Setting the lattice parameter a of MnCd2O4 (I4/mmm) by pressure

At which pressure does the lattice parameter a of MnCd2O4 (I4/mmm) reach 5.08 Å, within 0.01 Å? Calculations with LDA in CP2K 2026.2 are used to find out. The available settings are limited to 0, 2.5, 5 and 7.5 GPa.

The search opens with a run at 5 GPa. The result is 5.05 Å. The value so far is too low. Since pressure usually shortens the lattice parameters, the next run uses 2.5 GPa, which gives 5.07 Å. This result is within tolerance, and the search is done.